Tuning the volume per atom of TiNb2N3 (C2/m) through the biaxial strain in the (001) plane

This section searches for the biaxial strain in the (001) plane at which TiNb2N3 (C2/m) has a volume per atom of 10.70 Å³, within 0.01 Å³. The runs use SevenNet-l3i5 in SevenNet. No values are stored for settings other than 0, +0.5, +1 and +1.5 %.

The search opens with a run at 0 %, which gives 10.56 Å³.

It is known that stretching a crystal usually gives it more volume. With the current value too low, the next setting is +1 %, and it gives 10.65 Å³.

A straight line through the last two runs reaches the target at about +1.56 %. The nearest available setting is +1.5 %, which gives 10.70 Å³.

That result is close enough to 10.70 Å³, and the search stops after three runs.

All runs from the description above are collected here in the order of execution.

```
strain (%)  volume per atom (Å³)
0                          10.56
1                          10.65
1.5                        10.70
```